Goal: a volume per atom of 9.822 Å³ for WMo2N3 (Cmc2_1), within 0.010 Å³, by adjusting the pressure. All runs use PBEsol in Quantum ESPRESSO 7.5. In this workflow I am limited to the settings 0, 2.5, 5, 7.5 and 10 GPa.

Starting at 2.5 GPa, I get 9.761 Å³. The value so far is too low. Since pressure lowers the volume per atom, I moved to 0 GPa, which gave 9.824 Å³. The value is within the tolerance, which completes the search in two runs.